The aim is the biaxial strain in the (001) plane giving MoGe2 (I4/mmm) a minimum optical phonon frequency of 195.80 cm⁻¹, within 0.70 cm⁻¹, found by PBEsol calculations in VASP 6.6.1. Results are available solely for -1, -0.5, 0, +0.5 and +1 %.

The search starts at 0 %, with 192.48 cm⁻¹. The result falls short of the target, and a single run fixes no direction, so a trial at +1 % is made, giving 185.13 cm⁻¹. By a straight line through the two latest runs, the target lies at about -0.45 %, so -0.5 % is next, giving 195.78 cm⁻¹. This meets the target within the tolerance and concludes the search.